Finding the biaxial strain in the (0001) plane at which Pt2Si (P-62m) reaches a target strain normal to the plane

We want a strain normal to the plane of 4.03 % for Pt2Si (P-62m), within 0.40 %. The setting to change is the biaxial strain in the (0001) plane. All runs are PBEsol calculations in ABINIT. The choice is limited to -2.4, -1.2, +1.2 and +2.4 %. A run at a setting in between is not possible.

We begin with −1.2 % and obtain 1.97 %.

The last run gives a value that is too low. The next setting follows from the fact that a crystal that is stretched in a plane usually gets thinner across it. It is −2.4 %, and it gives 3.81 %.

It is within the tolerance. So two runs were enough to reach the target.